### Adjusting the share of Ge replaced by Si to obtain a given lattice parameter c in LiFe6Ge4 (R-3m)

I looked for the share of Ge replaced by Si at which the lattice parameter c of LiFe6Ge4 (R-3m) reaches 19.1506 Å, within 0.0200 Å, by calculating it with PET-OMat-S in UPET. Only 0, 25, 50, 75 and 100 % can be used as settings.

At 50 %, the first calculation yields 19.2014 Å. This is above the target, and a single run does not show which way to go, so I made a second run at 25 %. It gives 19.4062 Å. That moved the result away from the target, so the next run was on the other side, at 75 %. It yields 19.1178 Å. I could not find a setting within the tolerance. The target of 19.1506 Å falls between the results for the adjacent settings 50 % and 75 %. The nearest result is that of 75 %, 19.1178 Å. Linear interpolation between the two gives an estimate of about 65 % for the target.